# Progress on adjusting biaxial strain in the (010) plane to bring the minimum direct gap of SiGeO4 (C2) to a target value

We want to find the biaxial strain in the (010) plane at which the minimum direct gap of SiGeO4 (C2) comes to 5.56 eV, to within 0.02 eV, using HSE06 calculations in VASP. The crystal structures were relaxed beforehand with PBE, a different method from the one used for these values. Only the settings 0, +1, +2 and +3 % are available for runs.

A first run at 0 % yields 5.83 eV. The first run already used the setting at the end of the range, and its value came out too high. Only settings on one side remain, so the next run used +1 %, which gave 5.71 eV. A linear estimate from the two most recent runs gives about +2.3 %. The nearest available setting is +2 %, which yields 5.56 eV. That result falls inside the tolerance, and the search ends after three runs.

For reference, all of these runs are collected in the following table in the order they were carried out.

```json
[
  {"strain (%)": 0, "minimum direct gap (eV)": 5.83},
  {"strain (%)": 1, "minimum direct gap (eV)": 5.71},
  {"strain (%)": 2, "minimum direct gap (eV)": 5.56}
]
```